Runs with r2SCAN+D3(BJ) in the unnamed plane-wave code determine the biaxial strain in the (001) plane at which SrTiO3 (cubic perovskite) has a volume per atom of 12.21 Å³, within 0.05 Å³. Only the settings 0, +1.5, +3 and +4.5 % are available for this search.

The initial setting is 0 %, and the result is 11.82 Å³. The current value is too low. It is known that stretching a crystal usually gives it more volume. This points the search to +1.5 %, and the run there gives 12.07 Å³. A straight line through the last two runs reaches the target at about +2.3 %. The nearest available setting is +3 %, and it gives 12.33 Å³. The settings +1.5 % and +3 % are neighbours, and the target of 12.21 Å³ lies between their results, but neither result falls within the tolerance. The closest is +3 %, with 12.33 Å³. A straight line between the two results reaches the target at about +2.3 %.